There are 8 films that contain selenium to choose from, and the one wanted has an ionisation energy of 5.5 eV, to within 0.1 eV. Its ionisation energy is found by calculations with PBEsol in the unnamed code, done for one candidate after another. Earlier calculations give the mean nearest-neighbour distance for every candidate, as shown in the following table.

```
candidate          crystal structure                    film  mean nearest-neighbour distance (Å)
MgPbSe2(110)                       –  9 Å, Mg at the surface                                2.684
Hg5Te2Se2S(11-20)                R3m                   6.6 Å                                2.624
SnPb2Se3(100)                   Immm                   4.3 Å                                2.766
Mg2CdSeS2(010)                Cmc2_1                   7.1 Å                                2.416
SnSe(001)                  rock salt                  14.9 Å                                2.840
CdSn4Se5(100)                   I4/m                   9.3 Å                                2.755
Pb2SeS(10-10)                   R-3m                   3.7 Å                                2.695
Zn2SeS(11-20)                   P3m1                   9.7 Å                                2.323
```

Among films that contain selenium, the ionisation energy has mostly been found to decrease as the mean nearest-neighbour distance becomes larger in earlier results, so this helped decide which candidate to try next.

CdSn4Se5(100) is calculated first, with a result of 4.3 eV.

The value is too low. The next choice is therefore Hg5Te2Se2S(11-20), which has a smaller mean nearest-neighbour distance of 2.624 Å, and its result is 5.2 eV.

Since the result is below the target, a crystal with a smaller mean nearest-neighbour distance is chosen next. This is Mg2CdSeS2(010), whose mean nearest-neighbour distance is 2.416 Å, and it gives 6.3 eV.

Since no untried candidate has a mean nearest-neighbour distance between 2.416 Å and 2.624 Å, which is where the results and the search rule place the wanted crystal, the search ends without a result. Hg5Te2Se2S(11-20) came closest, with 5.2 eV.